Crystals of space group Pmm2 that contain nitrogen: selection by density

Sought: a crystal, out of 12 crystals of space group Pmm2 that contain nitrogen, whose density is within 0.4 g/cm³ of 3.2 g/cm³. Method: r2SCAN+rVV10. Program: VASP. One candidate per run. Candidates and their known mean atomic mass:

```
candidate  mean atomic mass (u)
InBPN                        43
GaBPN                        31
AlB3P2N2                     19
La2WMoN6                     64
CrMoN2                       44
AlBN2                        16
BaPbNCl                      98
Hf2TaNbN4                    86
WMoN2                        77
In2B2AsN3                    46
ZrTiI2N2                     70
HfMoN2                       76
```

Earlier results for crystals of space group Pmm2 that contain nitrogen show that those with a higher mean atomic mass mostly have a higher density. This guides the choice of candidates.

The search begins with AlB3P2N2, for which the calculated density is 2.4 g/cm³.

The result is too low. GaBPN, with a higher mean atomic mass of 31 u, follows and gives 3.2 g/cm³.

This crystal satisfies the tolerance for the target value 3.2 g/cm³, which ends the search after two runs.